### Dependence of the volume per atom of AlBN2 (P-6m2) on share of N replaced by P

The share of N replaced by P at which the volume per atom of AlBN2 (P-6m2) reaches 11.808 Å³, within 0.300 Å³, is determined from rVV10 calculations performed with Quantum ESPRESSO 7.5. The search was confined to the discrete settings 0, 25, 75 and 100 %.

The first run, at 25 %, gives 12.662 Å³.

Being too high, this value is followed by a second run at 0 %, which is needed to determine the direction of change and gives 11.864 Å³.

The result falls within the tolerance, and the search was terminated at this point.